Here the search runs over 13 crystals that contain scandium: the aim is an effective hole mass of 0.467 mₑ, within 0.050 mₑ, and each candidate is calculated on its own with r2SCAN in the unnamed code. For each candidate, the minimum direct gap has already been calculated. Those values are as follows.

```
candidate   structure  minimum direct gap (eV)
YScAl2O6        I-42m                      3.5
ScAlGaBiO6         R3                      3.6
Sc2SnTe         I-42d                      0.6
YSc2Ga2N5        Imm2                      1.4
YSc2Ga2N5         R3m                      1.8
ScAl2InO6       P-3m1                      3.8
YSc2GaN4       I4/mmm                      0.9
Li2ScInO4       I-4m2                      4.1
SrSc2ZrO6         R32                      3.7
YSc4N5         I4/mmm                      0.4
LuScTa2O8       I-4m2                      4.5
YSc2N3         I4/mmm                      0.7
LaScTa2Se8         Cm                      0.9
```

The choice is guided by what earlier results show for crystals that contain scandium: those with a larger minimum direct gap mostly also have a larger effective hole mass.

1. Beginning with YSc4N5, we obtain an effective hole mass of 0.351 mₑ.
2. Since the value is below the target, a crystal with a larger minimum direct gap comes next. YSc2N3, whose minimum direct gap is 0.7 eV, yields 0.359 mₑ.
3. Too low, so we turn to a larger minimum direct gap, choosing YSc2GaN4 (0.9 eV), which gives 0.426 mₑ.

With that result, the search has found its crystal, after three runs.